We determine, with WC calculations in GPAW 26.7.0, the biaxial strain in the (111) plane that brings the maximum atomic spin moment of Fe (bcc) to 2.11 μB within 0.01 μB. The crystal structures were relaxed beforehand with PBEsol. The available settings are limited to 0, +1.5, +3 and +4.5 %.

A first calculation at 0 % gives 2.08 μB. Settings on only one side remain after the first run, at an extreme setting, returned a value that is too low. Running +3 % next gives 2.16 μB. The last two runs, joined by a straight line, point to about +1.1 %. At +1.5 %, the nearest available setting, the result is 2.11 μB. The result lies within the tolerance, so the search stops here.